Task: find the biaxial strain in the (0001) plane at which MoSeS (P6_3mc) has a mean nearest-neighbour distance of 2.455 Å ± 0.001 Å, using PET-MAD-S 1.6+D3(BJ) in UPET 0.3.1. Only -1, 0, +1 and +2 % are available as settings for the runs.

The first run, at 0 %, gives 2.447 Å.

The value so far is too low. Since stretching a crystal usually moves its atoms apart, the next setting is +2 %, which gives 2.463 Å.

A linear estimate based on the last two runs gives about +1.0 %. The closest setting available is +1 %, with 2.455 Å.

That meets the target 2.455 Å within the tolerance. Search complete after three runs.